**Searching among point defects in crystals that contain tungsten for a chosen change in volume per atom**

One at a time, 9 point defects in crystals that contain tungsten are examined with PET-OMAD-S+D3(BJ) in UPET to find a crystal whose change in volume per atom comes to -0.67 %, within 0.10 %.

Each candidate's distance to the site's neighbours is known from earlier work of this kind and is shown in the following table.

```
candidate,crystal structure,defect,mean distance to neighbours (Å)
WTeSe,P-6m2,"Bi-doped, cell of 24 atoms",2.802
WSeS,Pm,25% Bi,2.845
W2TeSe3,P3m1,16.7% Sb,2.780
W4SeS7,P3m1,"As-doped, cell of 48 atoms",2.547
W3MoS8,Imm2,"Re-doped, cell of 24 atoms",2.375
WS2,P6_3/mmc,"Cl-doped, cell of 24 atoms",2.450
W4Te3Se5,Cm,"P-doped, cell of 24 atoms",2.432
WMoS4,R3m,"V-doped, cell of 24 atoms",2.323
WMoSe2S2,P3m1,"P-doped, cell of 36 atoms",2.415
```

Among point defects in crystals that contain tungsten, previous calculations indicate that a larger distance to the site's neighbours usually goes with a larger change in volume per atom. This trend informs which candidate to examine next.

Calculated first, V-doped WMoS4 has a change in volume per atom of -0.90 %. With the value below the target, Re-doped W3MoS8 is chosen for its larger distance to the site's neighbours of 2.375 Å. Its result is -0.60 %. This is the crystal the search was meant to find, and it took two runs to reach it.